Effective hole mass across crystals that contain bromine: finding a crystal with a set value

We are given 11 crystals that contain bromine and need one with an effective hole mass of 0.6 mₑ, to within 0.1 mₑ. Candidates are calculated one by one using PBEsol in VASP.

Before starting, we collect the band gap of each candidate from earlier calculations in a table.

```
candidate      structure  band gap (eV)
Cs3P2BrCl8          C2/m           1.89
Cs2Pb2IBr2Cl3       Fmmm           1.49
K3IBr2            I4/mmm           3.94
Na3BrCl2           P-6m2           3.85
Na2LiBr2Cl          P3m1           4.28
Sc2BiBrO4         P4/mmm           2.18
Na3BrO             Pm-3m           1.91
K2BrClO6             R3m           4.34
Ba2BrClF2         P2_1/m           4.81
CsPbIBrCl           Pmmm           1.28
CsPbBrCl2         P4/mmm           1.52
```

To guide the choice, we use a trend from earlier results for crystals that contain bromine: those with a larger band gap mostly have a larger effective hole mass.

For K2BrClO6, the first candidate, the result is 2.1 mₑ. Too high, then. Next is Cs2Pb2IBr2Cl3, whose band gap of 1.49 eV is smaller, and it yields 0.2 mₑ. From a linear estimate, the target corresponds to a band gap near 2.09 eV. The closest remaining crystal is Sc2BiBrO4, at 2.18 eV, and its result is 1.2 mₑ. Drawing a straight line through the last two points suggests a band gap of roughly 1.77 eV. We take Cs3P2BrCl8, with 1.89 eV, and obtain 0.9 mₑ. By a straight line through the two latest results, the target lies near a band gap of 1.60 eV. Trying CsPbBrCl2 (1.52 eV) gives 0.2 mₑ. After five runs, the search stops. Given the results and the guiding rule, the wanted crystal should have a band gap between 1.52 eV and 1.89 eV, yet no candidate still untried lies in that range. Of all the crystals computed, Cs3P2BrCl8 came closest, with 0.9 mₑ.